For GeSb2Se4 (I-4m2), we looked for the pressure at which the lattice parameter c was 11.065 Å, give or take 0.005 Å. We ran PBEsol in the unnamed code at one setting after another. We could only run calculations at 0, 0.5, 1 and 1.5 GPa, so we limited the search to these settings.

At 0 GPa, the first calculation gave 11.140 Å. We were too high at this stage. Since pressure usually shortens the lattice parameters, we moved to 1 GPa, on the side that should correct this. That run gave 11.067 Å. Since this was close enough to the target of 11.065 Å, no further runs were needed.